For BAs (zinc blende), we seek the pressure giving a minimum direct gap of 3.677 eV, with a tolerance of 0.009 eV, from GFN1-xTB calculations carried out in tblite. Calculations are available only at 0, 2.5, 5 and 10 GPa.

Starting at 0 GPa, we obtain 3.498 eV.

Starting from an extreme setting, the first run fell short of the target. With one side of the range excluded, 2.5 GPa was chosen next and gave 3.545 eV.

Drawing a straight line through the last two results gives about 9.5 GPa for the target. At 10 GPa, the nearest setting available, the result is 3.678 eV.

With this, the search for 3.677 eV is complete after three runs.